# Selection of a candidate from crystals that contain titanium on the basis of maximum zone-centre phonon frequency without LO shift

We sought, among 13 crystals that contain titanium, a crystal with a maximum zone-centre phonon frequency without LO shift of 793.21 cm⁻¹, within 20.00 cm⁻¹. The maximum zone-centre phonon frequency without LO shift was calculated for one candidate at a time with PET-MAD-S 1.6 in UPET. The table below lists the candidates together with their mean atomic mass, which is known in advance.

| candidate | structure | mean atomic mass (u) |
|---|---|---|
| Ti2Ta | P3m1 | 92.23 |
| TiTaNb2C4 | P2/m | 57.83 |
| Ti2CO2 | I-4m2 | 27.95 |
| ZrTi4N5 | Immm | 35.27 |
| TiGeC2 | P6_3mc | 36.13 |
| Ti3NbN4 | P4/mmm | 36.57 |
| Hf2TiC3 | I4/mmm | 73.48 |
| Ti4MoC2N3 | R3m | 35.35 |
| TiMoSi2Ge2 | F222 | 57.54 |
| TiO2 | Pbcn | 26.62 |
| TiWMoC2 | R3m | 70.34 |
| ZrHfTi2N4 | Pmm2 | 52.68 |
| TiGe | P6_3/mmc | 60.25 |

Among crystals that contain titanium, a higher mean atomic mass has in earlier results mostly gone with a lower maximum zone-centre phonon frequency without LO shift. The selection of candidates was guided accordingly. We began with TiMoSi2Ge2, obtaining a maximum zone-centre phonon frequency without LO shift of 362.59 cm⁻¹. The result is under the target, so we moved to Ti2CO2, a crystal with a lower mean atomic mass (27.95 u). Its value is 756.61 cm⁻¹. Being below the target, this result points to a lower mean atomic mass. TiO2, with 26.62 u, was therefore calculated next and gives 797.71 cm⁻¹. This crystal meets the requirement, and no further candidates were examined.